Using EAM in LAMMPS, we look for a crystal with a surface energy of 1.0 J/m², within 0.1 J/m², among 10 films that contain copper. The candidates are calculated one by one. Earlier calculations give the mean nearest-neighbour distance of each candidate, listed in the table below.

| candidate | crystal structure | film | mean nearest-neighbour distance (Å) |
|---|---|---|---|
| CoNiCu(010) | Imm2 | 9.0 Å | 2.50 |
| Al2CuAg2(001) | C2/m | 4.6 Å | 2.72 |
| Al4CuPt(110) | Cmme | 6.7 Å | 2.59 |
| CoCu4(100) | C2/m | 7.3 Å | 2.49 |
| Al7Cu(010) | Cmmm | 11.5 Å | 2.64 |
| CoNi2Cu(110) | Pmm2 | 8.0 Å | 2.49 |
| AlCu8(100) | I4/mmm | 7.6 Å | 2.53 |
| Ti3Al2Cu(001) | P2/m | 6.8 Å | 2.76 |
| Cu2Pt(100) | I4/mmm | 5.5 Å | 2.51 |
| CuAu(110) | P4/mmm | 10.1 Å | 2.64 |

For films that contain copper, a larger mean nearest-neighbour distance mostly goes with a lower surface energy, according to earlier results. This helps us decide which candidate to try.

First we calculate CoCu4(100) and obtain 1.8 J/m². That is too high, so the next candidate should have a larger mean nearest-neighbour distance: Al2CuAg2(001), with 2.72 Å. It gives 1.2 J/m². The value is too high, so we choose Ti3Al2Cu(001), which has a larger mean nearest-neighbour distance of 2.76 Å. The calculation gives 1.1 J/m². That is close enough to the target of 1.0 J/m², so the search ends with this crystal after three runs.